**Finding a crystal with a set maximum zone-centre phonon frequency without LO shift among crystals of the CsCl type that contain ruthenium**

This search covers 9 crystals of the CsCl type that contain ruthenium. It looks for a maximum zone-centre phonon frequency without LO shift of 161.55 cm⁻¹, within 6.00 cm⁻¹. Each run is a SevenNet-0 calculation in SevenNet for a single candidate.

The following table gives the volume per atom of the candidates. These values come from earlier calculations.

| candidate | volume per atom (Å³) |
|---|---|
| NbRu | 16.2 |
| FeRu | 13.1 |
| TaRu | 16.1 |
| HfRu | 17.1 |
| TiRu | 14.7 |
| ZrRu | 17.7 |
| RuSi | 12.7 |
| RuGe | 14.3 |
| AlRu | 13.6 |

For crystals of the CsCl type that contain ruthenium, earlier results link the volume per atom to the maximum zone-centre phonon frequency without LO shift. A larger volume per atom mostly means a lower maximum zone-centre phonon frequency without LO shift. Candidates are chosen accordingly.

Run 1: RuGe. Result: 75.44 cm⁻¹. The result falls short. The search moves to a smaller volume per atom. The candidate is FeRu, at 13.1 Å³. The result is 165.01 cm⁻¹. The condition is fulfilled by this crystal. No further candidates are examined.